## The biaxial strain in the (100) plane that gives Mg3ZnO4 (Pmmm) a chosen volume per atom

The volume per atom of Mg3ZnO4 (Pmmm) should come to 9.467 Å³, within 0.020 Å³. The biaxial strain in the (100) plane that achieves this is sought with LDA in SIESTA. The available settings are -1, 0, +1 and +2 %, and nothing in between can be run.

At +1 %, the first result is 9.339 Å³. The value so far is too low. Since stretching a crystal usually gives it more volume, the next setting is +2 %. It gives 9.479 Å³. Close enough to 9.467 Å³. The search stops after two runs.